Finding the share of Al replaced by Ga that gives AlAgS2 (P3m1) a chosen lattice parameter a

Target: a lattice parameter a of 3.57 Å for AlAgS2 (P3m1), within 0.01 Å, reached by adjusting the share of Al replaced by Ga. Method: optB86b-vdW, in VASP. Within this protocol, a run can be made at each of 0, 33.3, 66.7 and 100 %, and at no setting outside this list.

At 66.7 %, the starting point, the calculation gives 3.55 Å. A second run at 33.3 % is needed, as the value is too low and one point alone cannot show which way to go. It yields 3.53 Å.

After a step in the wrong direction, the search reverses, and the next run at 100 % returns 3.57 Å. With this the target of 3.57 Å is met within the tolerance, and the search is complete.

All runs of this procedure are summarised in the following table, in chronological order.

| share replaced (%) | a (Å) |
|---|---|
| 66.7 | 3.55 |
| 33.3 | 3.53 |
| 100 | 3.57 |